At which biaxial strain in the (001) plane does the density of Al5Cu3 (Pm) reach 4.780 g/cm³, to within 0.006 g/cm³? Calculations with PBE in VASP 6.6.1 are used to find out. Runs are possible at -3.6, -2.4, -1.2 and 0 % and at no other settings.

The first run, at 0 %, gives 4.684 g/cm³. As things stand the result is too low. We know that stretching a crystal usually lowers its density, and this points towards -1.2 %. That setting gives 4.740 g/cm³.

The last two points, joined by a straight line, reach the target at about -2.1 %. The closest available setting, -2.4 %, gives 4.781 g/cm³. The result falls within the tolerance, so no further runs are needed. In all, three runs were made.